## Search over biaxial strain in the (0001) plane for a chosen maximum zone-centre phonon frequency without LO shift of Na2MgSn (P6_3/mmc)

The question was at which biaxial strain in the (0001) plane the maximum zone-centre phonon frequency without LO shift of Na2MgSn (P6_3/mmc) would be 225.30 cm⁻¹, with a tolerance of 2.00 cm⁻¹. It was answered by runs with PBEsol in VASP. The runs were restricted to the following settings: -3, -1.5, 0, +1.5 and +3 %.

Starting at +1.5 %, the calculation returned 208.23 cm⁻¹. Because the value was too low and the direction of change was not yet known, 0 % was tried next, with a result of 211.50 cm⁻¹. Since the previous step had not gone far enough, the next run went on to −3 %. It gave 240.41 cm⁻¹. A linear estimate from the last two runs gave about −1.4 %, and the calculation was therefore made at −1.5 %, the nearest setting, yielding 225.84 cm⁻¹. This was within the tolerance, and the search ended.